**How to search crystals of space group P-6m2 that contain tin for a target shear modulus**

Among 12 crystals of space group P-6m2 that contain tin, we look for one whose shear modulus comes to 49 GPa, allowing 2 GPa either way. We calculate the shear modulus with PET-MAD-S 1.6 in UPET, one crystal at a time.

The following table gives one value per candidate: its formation energy, as found in earlier calculations.

| candidate | formation energy (eV/atom) |
|---|---|
| KSn2AsBr2 | −0.85 |
| Sc2AgSnN4 | −0.70 |
| Ga2CuSnN4 | 0.07 |
| InAg2Sn | 0.08 |
| AlGaIn2Sn8P4 | 0.12 |
| BaAlSn | −0.58 |
| GaAg2Sn | 0.12 |
| KSnPBr2 | −0.82 |
| Ti12GaIn2Sn | −0.27 |
| Ag2SnBi | 0.20 |
| Mg6AlSn | −0.06 |
| Ti4InSnC2 | −0.83 |

Among crystals of space group P-6m2 that contain tin, a higher formation energy mostly goes together with a lower shear modulus, as earlier results show. This gives us a useful hint for choosing the next candidate.

Our first choice is Ti4InSnC2, and the calculation gives 89 GPa. Since the value exceeds the target, the next candidate should have a higher formation energy. The calculation for Ti12GaIn2Sn, whose formation energy is −0.27 eV/atom, gives 49 GPa. This lies close enough to 49 GPa, so the search ends with this crystal after two runs.